The question is which of 12 crystals that contain magnesium has a band gap of 3.82 eV, within 0.10 eV. To answer it, the band gap is calculated with PBE in GPAW 26.7.0, one candidate after the other.

For each candidate, the mean nearest-neighbour distance is already available from earlier calculations.

| candidate | structure | mean nearest-neighbour distance (Å) |
|---|---|---|
| MgGeO3 | I4/mcm | 1.958 |
| Mg3Bi2 | C2/m | 2.986 |
| Mg6AuPt | P-6m2 | 2.893 |
| MgSc2S4 | spinel | 2.499 |
| Mg3Si2SnN6 | P31m | 1.857 |
| Li2MgTl | Heusler | 2.931 |
| Li2Mg3As2Te | P4/mmm | 2.798 |
| Mg4SiGeO8 | P3m1 | 1.830 |
| Mg2SeS | P-4m2 | 2.507 |
| Mg2ZnAsP | P3m1 | 2.589 |
| CaMgS2 | R-3m | 2.700 |
| Mg5Te3Se2 | C2/m | 2.798 |

For crystals that contain magnesium, earlier results suggest that the mean nearest-neighbour distance and the band gap tend to move in opposite directions. Candidates with a larger mean nearest-neighbour distance are therefore expected to have a smaller band gap.

1. First in line is Mg3Bi2, with a calculated value of 0.00 eV.
2. This is too low, so a crystal with a smaller mean nearest-neighbour distance is tried next: Mg3Si2SnN6, whose mean nearest-neighbour distance is 1.857 Å. It gives 0.42 eV.
3. Since the value is too low, we turn to Mg4SiGeO8, with a smaller mean nearest-neighbour distance of 1.830 Å. The result is 3.76 eV.

After three runs, the answer is Mg4SiGeO8, whose value of 3.76 eV agrees with the target of 3.82 eV.